**Target minimum direct gap for SiGe (zinc blende) through adjustment of the thickness of a hydrogen-capped film with (110) faces**

For SiGe (zinc blende), we search for the thickness of a hydrogen-capped film with (110) faces that brings the minimum direct gap to 2.472 eV within 0.060 eV. Each run is a PBE0@PBE calculation in GPAW. Structural relaxation was done beforehand with PBEsol. Only the settings 3.9, 5.9, 7.9 and 9.8 Å can be computed, and the search is restricted to these values.

Our starting point is 5.9 Å, which gives 2.820 eV. This is too high, and one run does not tell us which way to go, so a second run is made at 7.9 Å. It gives 2.494 eV. Since this is within the tolerance, we stop here.